Among 10 crystals of space group C2/m, one with a formation energy of -0.937 eV/atom is sought. The tolerance is 0.090 eV/atom. Candidates are calculated one after another with SevenNet-0 in SevenNet.

The mean atomic mass is known for all candidates. The table lists it.

| candidate | mean atomic mass (u) |
|---|---|
| Mg4Te2SeS | 57.9 |
| Y6ScAlN8 | 44.8 |
| La4PClO4 | 68.6 |
| Ge3Bi2Te3Se3 | 114.1 |
| Y2Si2O7 | 31.5 |
| Hf2TiNbO8 | 52.1 |
| HfTa2V4N7 | 60.2 |
| GeO2 | 34.9 |
| CdSnO3 | 55.8 |
| Hf6C5 | 102.8 |

The choice of candidates is guided by earlier results. For crystals of space group C2/m, those with a higher mean atomic mass mostly have a higher formation energy.

A first calculation for Hf2TiNbO8 yields a formation energy of -3.136 eV/atom. This is below the target. The next crystal is Ge3Bi2Te3Se3, whose mean atomic mass of 114.1 u is higher. It gives -0.176 eV/atom. The straight line through the last two results points to a mean atomic mass of about 98.2 u. The next candidate is Hf6C5, at 102.8 u. Its value is -0.943 eV/atom. The tolerance is met. The search ends after three runs.